Adjusting the biaxial strain in the (0001) plane until Mo2TeSeS2 (P3m1) has the wanted mean nearest-neighbour distance

For Mo2TeSeS2 (P3m1), I look for the biaxial strain in the (0001) plane at which the mean nearest-neighbour distance comes to 2.493 Å, within 0.001 Å, using PBE+D3(BJ) in VASP. Keep in mind that the setup allows -2.4, -1.2, 0, +1.2 and +2.4 % and nothing else.

My first run is at +2.4 %. It gives 2.516 Å. At this point the result is too high, and stretching a crystal usually moves its atoms apart. That points to +1.2 %, and the run there gives 2.509 Å. The linear estimate from the last two runs puts the target at about -1.5 %. At -1.2 %, the closest setting I can use, the value is 2.493 Å. That is within the tolerance, and the search stops here.